To identify which of 13 crystals of four elements reaches a formation energy of −0.6537 eV/atom within 0.0800 eV/atom, the formation energy is calculated candidate by candidate with LDA as implemented in CP2K 2026.2. For all candidates the mean atomic mass is available beforehand, as given below.

```
candidate     structure  mean atomic mass (u)
Ga3In2SbAs4         R3m                 86.03
Al5AsP3N            R3m                 31.68
Ga2GeBi2Te7       P-3m1                126.94
CdPb2Te2S         P-3m1                135.68
Sc2Al2GaN5         Imm2                 28.36
Al2CdSnO6         P-3m1                 38.11
Sc2SnPbO6           R-3                 51.18
CaMgHN           I4_1md                 19.85
Y2ScInN4           C2/m                 49.20
Y2MgNiCu           Cmmm                 64.87
AlAgSeS      I2_12_12_1                 61.47
Y3Sc2AlN6          P2/m                 38.97
SbAs3Te3Se3          Pm                 96.62
```

For crystals of four elements, it is known from earlier results that the formation energy is mostly higher where the mean atomic mass is higher. This relation served as a guide in the search.

1. A value of −1.6537 eV/atom is found for the first candidate, Y2ScInN4.
2. To raise the result, a crystal with a higher mean atomic mass is selected: Ga3In2SbAs4 (86.03 u). Its calculation yields −0.1907 eV/atom.
3. A straight line through the last two results places the target at a mean atomic mass of about 74.37 u. Of the remaining candidates, Y2MgNiCu comes nearest (64.87 u) and gives −0.3255 eV/atom.
4. The result lies above the target. Accordingly, Sc2SnPbO6, whose mean atomic mass of 51.18 u is lower, is calculated next and gives −2.6293 eV/atom.
5. A linear estimate from the two most recent results suggests a mean atomic mass of roughly 62.92 u. The closest candidate left is AlAgSeS, at 61.47 u, which yields −0.7308 eV/atom.

This crystal is therefore the one that was sought, and the search was concluded after five runs.